# Finding the biaxial strain in the (001) plane that gives LaPd3 (Cu3Au type) the wanted density

The question is simple to state: what biaxial strain in the (001) plane gives LaPd3 (Cu3Au type) a density of 10.96 g/cm³, to within 0.02 g/cm³? Calculations with PBEsol in VASP 6.6.1 provide the answer. I can only run the calculation at the following settings: -3, -2, -1 and 0 %.

At 0 % the calculation gives 10.64 g/cm³. My result is too low at this point. Since stretching a crystal usually lowers its density, the next setting should be -2 %. It gives 10.86 g/cm³. A linear estimate based on the last two runs gives about -2.9 %. Since -3 % is the nearest setting available, I run it and find 10.97 g/cm³. With this I have reached 10.96 g/cm³ within the tolerance, after three runs in all.

I collect every run described above in the following table, in the order in which they were made.

| strain (%) | density (g/cm³) |
|---|---|
| 0 | 10.64 |
| -2 | 10.86 |
| -3 | 10.97 |